The lattice parameter a of SrCaZr2O6 (Imm2) as a function of pressure

At which pressure does the lattice parameter a of SrCaZr2O6 (Imm2) reach 5.732 Å, within 0.010 Å? We answered this with calculations using rigid-ion Morse in LAMMPS. The available runs are restricted to 0, 5, 10, 15 and 20 GPa, and intermediate settings were not computed.

The search began at 0 GPa, where the value is 5.840 Å. So far the result is too high. Because pressure usually shortens the lattice parameters, the search continued with 5 GPa and obtained 5.785 Å.

By a linear estimate from the last two results the target lies near 9.8 GPa, so the next run was at 10 GPa, the closest available, giving 5.735 Å. The target, 5.732 Å, is thus reached within the tolerance after three runs, and the search ends.

The table below lists all runs described above, in the order in which they were made.

```
pressure (GPa),a (Å)
0,5.840
5,5.785
10,5.735
```